Using PBE+D3(BJ) in VASP, I search for the volume per atom at which the pressure of SrO (rock salt) equals 1.5 GPa, within 0.1 GPa. The settings at which I am able to carry out runs are 16.876, 17.063, 17.066, 17.077, 17.12, 17.171 and 17.187 Å³.

At 17.077 Å³ the calculation gives 0.4 GPa. My result is too low at this point. Since a smaller volume means a higher pressure, the next setting should be 17.066 Å³. It gives 0.5 GPa. From the last two runs, a straight line suggests about 16.956 Å³. I take 16.876 Å³, the nearest available setting, which gives 1.5 GPa. This result lies within the tolerance of the target value, so no further run is needed.